### Which of the crystals that contain zinc has the wanted minimum optical phonon frequency

This search goes through 8 crystals that contain zinc to find one with a minimum optical phonon frequency of 32.5 cm⁻¹ within 3.0 cm⁻¹. Candidates are calculated one by one using PBEsol in VASP.

Earlier calculations give the bulk modulus for each of the candidates, as listed below.

```
candidate           bulk modulus (GPa)
ZnCd2SeS2 (P3m1)                  62.5
MgZn3O4 (Cm)                     138.9
Zn3CdTe2Se2 (P3m1)                51.7
ZnBeCdSe3 (P3m1)                  62.2
KZn4As3 (P4/mmm)                  36.5
Mn2ZnNi (P4/mmm)                 136.6
Zn5CdTe5S (P3m1)                  50.5
MgZn4O5 (I-4m2)                  140.0
```

For crystals that contain zinc, earlier results suggest that the bulk modulus and the minimum optical phonon frequency rise together: a higher bulk modulus mostly means a higher minimum optical phonon frequency. The choice of candidate follows this rule. Our first candidate, MgZn4O5, gives a minimum optical phonon frequency of 81.0 cm⁻¹. We are above the target. The next crystal, ZnCd2SeS2, has a lower bulk modulus (62.5 GPa) and gives 34.3 cm⁻¹. That matches the target within the tolerance, and the search ends with this crystal.